At which biaxial strain in the (001) plane does the volume per atom of BaSr2Ti3O9 (P4/mmm) reach 12.22 Å³, within 0.02 Å³? We answer this with rigid-ion Morse calculations in LAMMPS. We can only run the calculation at the following settings: -1.6, -0.8, 0, +0.8 and +1.6 %.

The starting run at 0 % comes out at 12.32 Å³.

So far the result is too high. We know that stretching a crystal usually gives it more volume, and this tells us which side to move to. The next setting is -0.8 %, and it gives 12.23 Å³.

With this, we are within the tolerance of the target, and no further runs are needed.